Goal: the share of Ti replaced by Nb that brings the shear modulus of TiB2 (P6/mmm) to 271 GPa, within 2 GPa. Each run is a calculation with PBEsol in Quantum ESPRESSO 7.5. For reference, the settings that can be run are 0, 33.3, 66.7 and 100 %. Values in between cannot be computed directly.

Starting at 66.7 %, the calculation gives 243 GPa. That is lower than wanted. A second run at 0 %, to find the direction, gives 271 GPa. With this result inside the tolerance, the search is complete after two runs.